Problem: determine the biaxial strain in the (001) plane that gives Si2GeSnO8 (Cmm2) a band gap of 2.941 eV ± 0.020 eV. Method: optB86b-vdW, as run in VASP. Structural relaxation preceded the calculations and was done with r2SCAN. Calculations are available only at the following settings: -3, -2, -1 and 0 %.

At 0 %, the starting point, the result is 2.599 eV. Since the first run sat at the end of the available range and fell short of the target, the remaining candidates all lie on one side. -1 % is taken next and yields 2.709 eV.

A linear estimate gives about -3.1 %. The next run uses the nearest available setting, -3 %, and yields 2.950 eV. This is within the tolerance, so the search ends.